We search 12 crystals of three elements for a band gap of 2.31 eV within 0.20 eV, running LDA in CP2K for one candidate after another. Structure relaxation was done earlier, with PBE.

The table below lists the known mean atomic mass for every candidate.

| candidate | structure | mean atomic mass (u) |
|---|---|---|
| LaBO3 | P2_1/m | 40 |
| Sc2AlN3 | P-3m1 | 26 |
| AlPO4 | P3_121 | 20 |
| Al3InAs4 | R3m | 62 |
| AlFe2Co3 | P4/mmm | 53 |
| SiGe2Sn | P3m1 | 73 |
| CuAgF4 | P2_1/c | 41 |
| Ge5Te4S | Cm | 91 |
| Zr2As3Se | P4mm | 81 |
| Al4Ga3As7 | R3m | 60 |
| Si5GeN8 | R-3m | 23 |
| GaInAs2 | Cm | 84 |

Previous results for crystals of three elements show mean atomic mass and band gap moving in opposite directions in most cases, with a higher mean atomic mass usually paired with a smaller band gap. This guides the selection.

The first candidate is CuAgF4, with a band gap of 0.00 eV. The result is below the target. We move to a lower mean atomic mass and try AlPO4 (20 u), which gives 5.27 eV. A linear estimate from the last two results points to a mean atomic mass near 32 u. The closest remaining candidate is Sc2AlN3, at 26 u, with a result of 0.29 eV. From a linear estimate, the target lies at a mean atomic mass of about 24 u. Among the candidates left, Si5GeN8 is closest with 23 u, giving 2.24 eV. The search therefore ends here, with this crystal as the one sought.